## The share of Ge replaced by As at which Si3Ge4Sn (Pmm2) reaches the wanted lattice parameter a

In this part we want to find the share of Ge replaced by As at which the lattice parameter a of Si3Ge4Sn (Pmm2) reaches 4.10 Å, within 0.01 Å. To answer this we ran calculations with GFN1-xTB in tblite 0.8.0. Only the settings 0, 6.25, 12.5 and 25 % were possible for the runs.

We started at 12.5 % and got 4.03 Å.

That falls short of the target. To find out which direction helps, we made a second run at 0 % and got 4.10 Å.

With 4.10 Å at 0 %, the target is met. Altogether this took two runs.